## The pressure at which Ca2ClF3 (R3m) reaches a given band gap

The question here is what pressure brings the band gap of Ca2ClF3 (R3m) to 6.28 eV, within 0.02 eV. Runs with PBE in Quantum ESPRESSO are used to find it. The settings covered by the runs are 0, 2, 4 and 6 GPa. No other settings can be checked with this data.

Starting at 0 GPa, the calculation gives 5.92 eV. The first run used a setting at one end of the available range, and its value came out too low. Only settings on one side of it remain, so the next run uses 2 GPa. It gives 6.12 eV. A straight line through the last two runs reaches the target at about 3.6 GPa. The nearest available setting is 4 GPa, which gives 6.28 eV. The result is within the tolerance, so the search stops here.

The following table gives each of these runs in turn, in the same order as they were carried out.

| pressure (GPa) | band gap (eV) |
|---|---|
| 0 | 5.92 |
| 2 | 6.12 |
| 4 | 6.28 |